### Screening crystals that contain chromium for Young's modulus

Problem: find one of 13 crystals that contain chromium with a Young's modulus of 490 GPa, allowing 20 GPa. Calculations use PET-OMat-S in UPET, one candidate at a time. From earlier calculations, the candidates have the following mean nearest-neighbour distance:

```
candidate          structure  mean nearest-neighbour distance (Å)
CrPbO3      cubic perovskite                                2.114
ZrNb4CrN6               P3m1                                2.177
MnCrBiP                 P3m1                                2.498
Cr3GaN                 Pm-3m                                2.072
Mn2Cr2C               P4/mmm                                2.029
Nb4CrC2N3              P-6m2                                2.196
VMn4Cr2W                R-3m                                2.437
CrCoB2                  Amm2                                1.976
LaScCrGa6              F-43m                                2.616
CrFe3                   R-3m                                2.467
MnCrTl2Cl6            P4/mmm                                2.697
CrFeB8                  P2/m                                1.784
Cr4MoAs4C               P3m1                                2.350
```

In earlier results for crystals that contain chromium, crystals with a larger mean nearest-neighbour distance mostly have a lower Young's modulus. This rule, which applies to crystals that contain chromium, directs the search.

A first calculation, for Cr3GaN, yields a Young's modulus of 216 GPa. This is too low, so a crystal with a smaller mean nearest-neighbour distance is tried next: CrFeB8, whose mean nearest-neighbour distance is 1.784 Å. It gives 501 GPa. At 501 GPa, CrFeB8 fulfils the condition, and the search is complete after two runs.